We sought the thickness of a film with (010) faces at which the density of states near the Fermi level of TiTaGe2 (Amm2) reaches 0.803 states/eV per atom, within 0.008 states/eV per atom, using LDA calculations in GPAW. Runs are available at 4.5, 6, 7.5 and 8.9 Å and at no other settings.

The initial setting of 8.9 Å results in 0.788 states/eV per atom.

Since the first run was made at an extreme setting and the value obtained was too low, the remaining settings all lie on one side. Of these, 6 Å is the next, and it gives 0.904 states/eV per atom.

As the target falls between the results for 6 Å and 8.9 Å, the next run was placed at 7.5 Å. The value obtained is 0.807 states/eV per atom.

With the target of 0.803 states/eV per atom now matched within the tolerance, the search ends after three runs.

For completeness, the calculations are collected in the following table in chronological order.

```
thickness (Å)  DOS within 0.2 eV of the Fermi level (states/eV per atom)
8.9                                                                0.788
6                                                                  0.904
7.5                                                                0.807
```